The mean nearest-neighbour distance of SrTe (rock salt) is to be brought to 3.293 Å, within 0.005 Å, by choosing the pressure. Each run is an r2SCAN calculation in GPAW 26.7.0. The available settings are 0, 1, 2 and 4 GPa. Runs cannot be performed anywhere else.

A first calculation at 0 GPa yields 3.351 Å.

At present the value is too high. It is known that pressure usually brings the atoms closer together, so the search moves to 2 GPa. This gives 3.295 Å. This falls within the tolerance, which ends the search.